Locating a target maximum zone-centre phonon frequency without LO shift among crystals that contain phosphorus

The question is which of 11 crystals that contain phosphorus has a maximum zone-centre phonon frequency without LO shift of 265.7 cm⁻¹, within 20.0 cm⁻¹. The maximum zone-centre phonon frequency without LO shift is calculated with PET-OMat-S in UPET, one candidate at a time.

The following table gives, for each candidate, the bulk modulus obtained in earlier calculations.

| candidate | structure | bulk modulus (GPa) |
|---|---|---|
| Ag3PTe4 | I-42m | 40.39 |
| Cs4PBr | R-3m | 7.38 |
| Mo3PC2 | R32 | 282.81 |
| Zn2Pb2As3P | C2 | 48.94 |
| Ga7Sb2As2P3 | R3m | 58.05 |
| AlIn2SbP2 | I4mm | 56.13 |
| Al2Ga4P3N3 | Pm | 102.83 |
| Al2In3AsP4 | R3m | 63.96 |
| B4PN3 | Pm | 271.52 |
| Al3Ga2InP6 | P3m1 | 74.44 |
| Al2AsP | Pmn2_1 | 74.03 |

Among crystals that contain phosphorus, a higher bulk modulus has mostly come with a higher maximum zone-centre phonon frequency without LO shift in earlier results, which guides the selection.

1. The calculation for AlIn2SbP2, taken first, yields 297.1 cm⁻¹.
2. Since the result lies above the target, the next candidate should have a lower bulk modulus. The choice is Ag3PTe4 (40.39 GPa), giving 274.9 cm⁻¹.

With this value inside the tolerance, the search is complete after two runs.